The volume per atom of La2Al2InSb (Imm2) as a function of biaxial strain in the (001) plane: search for the target value

Sought is the biaxial strain in the (001) plane at which La2Al2InSb (Imm2) has a volume per atom of 26.18 Å³, within 0.05 Å³. Calculations with PBEsol in VASP are used. Calculations can be carried out only at -3, -2, -1 and 0 %.

A first run is made at -3 %, giving 25.23 Å³.

It is known that stretching a crystal usually gives it more volume. With the current value too low, -1 % was therefore chosen next, and 25.82 Å³ was obtained.

A linear estimate from the last two runs puts the target near +0.2 %. At 0 %, the closest setting available, 26.15 Å³ is obtained.

Since the target is reached within the tolerance, the search is complete.